Adjusting the biaxial strain in the (001) plane to reach a target volume per atom in Hf2CN (P4/mmm)

I looked for the biaxial strain in the (001) plane at which Hf2CN (P4/mmm) has a volume per atom of 11.403 Å³, allowing 0.030 Å³ either way, using PBEsol in VASP 6.6.1. Only the settings -2.4, -1.6, -0.8 and 0 % can be run, and no values in between.

A first run at -2.4 % gave a value of 11.305 Å³. It is known that stretching a crystal usually gives it more volume. As the value was too low, the next run used -0.8 %, and the result was 11.609 Å³. Drawing a straight line through the last two results, one arrives at about -1.88 %. The closest setting available is -1.6 %, and it gave 11.457 Å³. No setting meets the requirement. The target of 11.403 Å³ lies between the results for -2.4 % and -1.6 %, which are neighbouring settings, but neither result is within the tolerance. The closer of the two is -1.6 %, with 11.457 Å³. A straight line between the two results reaches 11.403 Å³ at about -1.88 %.